## WB (Cmcm): setting the lattice parameter c by pressure

The aim is to find the pressure at which the lattice parameter c of WB (Cmcm) reaches 3.04 Å, to within 0.01 Å. Calculations with r2SCAN in VASP are used for this. Runs can be performed only at 0, 5, 10 and 20 GPa.

The search starts at 0 GPa, which gives 3.10 Å. With the result too high and given that pressure usually shortens the lattice parameters, the search moves to 5 GPa: 3.08 Å. That moved towards the target but fell short. Going further, to 10 GPa, gives 3.07 Å. By a linear estimate the target lies at about 25.0 GPa. The nearest setting is 20 GPa, and it returns 3.04 Å. The result is close enough to the target, and no further runs are needed.

For reference, the runs are tabulated here in the sequence in which they were made.

| pressure (GPa) | c (Å) |
|---|---|
| 0 | 3.10 |
| 5 | 3.08 |
| 10 | 3.07 |
| 20 | 3.04 |